Which pressure brings the density of In2B4P3N3 (Amm2) to 3.71 g/cm³, give or take 0.03 g/cm³? The answer comes from PBE+D3(BJ) calculations in VASP 6.6.1. The data set covers 0, 2, 4, 6 and 8 GPa and no intermediate settings.

The search opens with a run at 4 GPa, which gives 4.11 g/cm³. So far the result is too high, and pressure raises the density. This points to 2 GPa as the next setting. It gives 3.93 g/cm³. A linear estimate from the previous two runs gives about -0.4 GPa. Next comes 0 GPa, the nearest available setting, with 3.73 g/cm³. That result is close enough to 3.71 g/cm³, and the search stops after three runs.